### Finding the biaxial strain in the (010) plane that gives WMoSe3S (Pmn2_1) a chosen strain normal to the plane

Target: a strain normal to the plane of -0.17 % for WMoSe3S (Pmn2_1), within 0.04 %, reached by adjusting the biaxial strain in the (010) plane. Method: PBE+D3(BJ), in GPAW. We can perform runs at -1, -0.5, +0.5 and +1 %, but at no other settings.

The first run, at -0.5 %, gives 0.19 %. The present result is too high, and a crystal that is stretched in a plane usually gets thinner across it. This points to +1 % as the next setting. There the value comes out at -0.38 %.

A straight line through the last two runs reaches the target at about +0.45 %. The nearest available setting is +0.5 %, which gives -0.19 %. With this the target of -0.17 % is met within the tolerance, and the search is complete.